Setting the biaxial strain in the (0001) plane to obtain a given volume per atom for NaLiS2 (P6_3/mmc)

Calculations with WC in SIESTA 5.4.2 locate the biaxial strain in the (0001) plane at which the volume per atom of NaLiS2 (P6_3/mmc) comes to 19.48 Å³, accepting a deviation of 0.09 Å³. We compute this quantity only at -3, -1.5, 0, +1.5 and +3 %.

At −1.5 %, the calculation yields 19.02 Å³.

So far the value is too low. The known trend that stretching a crystal usually gives it more volume points toward 0 %, and the run there produces 19.46 Å³.

The result meets the tolerance, and no further runs are needed.